## Tuning the volume per atom of Si3Ge2 (R3m) through the biaxial strain in the (0001) plane

To find the biaxial strain in the (0001) plane that gives Si3Ge2 (R3m) a volume per atom of 21.378 Å³ (within 0.050 Å³), I ran LAMMPS 22 Jul 2025 with Tersoff at several settings. The calculations can only be done at 0, +1, +2 and +3 %, so those are the values to pick from.

I started at 0 %. That gave 21.020 Å³.

So far the value is too low. Since stretching a crystal usually gives it more volume, the next setting should be +2 %. It gives 21.674 Å³.

A straight line through the last two runs reaches the target at about +1.1 %. The nearest available setting is +1 %. It gave 21.344 Å³.

This lies within the tolerance of the target. The search took three runs.